The question addressed here is which thickness of a film with (010) faces gives ZnCd3Te2Se2 (Cm) a band gap of 1.257 eV, with a tolerance of 0.040 eV. The answer is obtained from PBE calculations in Quantum ESPRESSO 7.5. The set of admissible settings is restricted to 4.4, 6.6, 8.9 and 11.1 Å.

Starting at 6.6 Å, the value obtained is 1.488 eV.

The target has been exceeded. A second point is needed to determine the direction, so a run at 11.1 Å follows, giving 1.261 eV. This value agrees with the target of 1.257 eV within the tolerance, so no further run is required.